## Searching among crystals of space group P3m1 that contain phosphorus for a prescribed density

The question is which of 15 crystals of space group P3m1 that contain phosphorus has a density of 4.302 g/cm³, to within 0.200 g/cm³. The density is calculated for one candidate at a time with VASP 6.6.1 at the PBEsol level. Each candidate's mean atomic mass is known from the outset and appears in the table that follows.

```
candidate,mean atomic mass (u)
In2SbP,95.59
Al2GaPN2,30.45
LuZnAgP2,82.03
CaPb2SbP,121.44
Ga7InP8,53.17
Al4Ga2P5N,34.69
GaInSbP3,66.54
Ga5SbP6,54.68
Al5GaP2N4,26.88
Ga6Sb2AsP3,69.14
In4Sb3P,106.94
AlGaInP3,50.74
GaSbPN,59.12
Ca2PI,59.51
EuCd2SbP,105.90
```

Which candidate to try is decided with reference to crystals of space group P3m1 that contain phosphorus, for which earlier work shows that a higher mean atomic mass is mostly accompanied by a higher density. We begin with In2SbP, which gives 5.322 g/cm³. The value lies above the target, and Ga6Sb2AsP3, whose mean atomic mass of 69.14 u is lower, is tried next. The result is 4.942 g/cm³. As the result exceeds the target, the next candidate should have a lower mean atomic mass. Ga7InP8, with 53.17 u, yields 4.265 g/cm³. This is the crystal that was looked for, and no further candidates need be examined.